**Screening of crystals that contain titanium for a given mean nearest-neighbour distance**

We looked for a mean nearest-neighbour distance of 1.9400 Å, within 0.0300 Å, among 11 crystals that contain titanium. One candidate at a time was calculated with optB86b-vdW in VASP 6.6.1.

The table below gives the known mean atomic mass for each candidate.

```
candidate    structure  mean atomic mass (u)
TiO2          P4_2/mnm                    27
Ti2GaC            R-3m                    44
TiTaNb2N4       P4/mmm                    59
TiAs         NiAs type                    61
HfTiSi4           F222                    56
ZrTi2TaSi4        Pmmm                    60
TiNb              Cmmm                    70
Hf2TiC3         I4/mmm                    73
Ti3Co3Si2Ge      P-62m                    50
TiO2            P6_222                    27
Ti5C2N3          P-6m2                    31
```

The search is guided by a trend seen in earlier results for crystals that contain titanium. In these, a higher mean atomic mass is mostly accompanied by a larger mean nearest-neighbour distance.

The first calculation, for Ti5C2N3, gave 2.1582 Å. The last result exceeded the target. We therefore moved to a lower mean atomic mass and calculated TiO2 (P4_2/mnm) (27 u), obtaining 1.9563 Å. It is therefore the crystal that was looked for. The search required two runs.